This memo sets out a search among 12 crystals that contain hafnium for a formation energy of -1.3983 eV/atom within 0.1000 eV/atom, calculating one candidate at a time with PBE in VASP 6.6.1. Previous calculations provide the mean nearest-neighbour distance for each candidate, as follows.

```
candidate          mean nearest-neighbour distance (Å)
HfFeNi (Imma)                                     2.58
Hf5TaC4 (P3m1)                                    2.23
ZrHf5C5N (Cm)                                     2.30
Hf4TeS3O20 (Pm)                                   1.67
Y2ZrHfO7 (Imma)                                   2.13
HfSi2SnO8 (P1)                                    1.73
Zr2HfWSi4 (Pm)                                    2.56
ZrHf2TiO8 (P2)                                    2.02
Zr2HfNbO8 (I-42m)                                 2.04
Zr3HfC2N2 (Cm)                                    2.31
ZrHf2TiO8 (I-42m)                                 1.98
HfSnO4 (I4_1/a)                                   2.03
```

Past results for crystals that contain hafnium suggest that a larger mean nearest-neighbour distance mostly means a higher formation energy, and this is used to guide the search.

The first candidate is ZrHf2TiO8 (P2), with a formation energy of -3.4017 eV/atom.

The value falls short of the target. We therefore moved to Zr2HfWSi4, whose mean nearest-neighbour distance is larger at 2.56 Å, and obtained -0.6221 eV/atom.

The last two results, joined by a straight line, point to a mean nearest-neighbour distance of about 2.41 Å. Zr3HfC2N2, with 2.31 Å, is the closest remaining candidate and gives -1.4047 eV/atom.

The result lies within tolerance of the target of -1.3983 eV/atom, so the search closes with this crystal.